The question was at which thickness of a film with (110) faces AlAs (zinc blende) would have an ionisation energy of 5.851 eV, to within 0.010 eV. Calculations with HSE06 in VASP were used to answer it. All crystals had first been relaxed with PBEsol, and these structures were then used for the calculations. We were able to run the calculations at 4, 8, 12 and 16.1 Å and at no other settings.

The search began at 12 Å, with a result of 5.819 eV.

The value was below the target. Since one run could not show the direction, a second run was made at 16.1 Å, which gave 5.815 eV.

The change moved away from the target, so I went to the other side, to 4 Å. It gave 6.124 eV.

Since the target fell between the values at 4 Å and 12 Å, I chose 8 Å, which lies between them. This gave 5.856 eV.

This met the target of 5.851 eV within the tolerance, so the search was complete.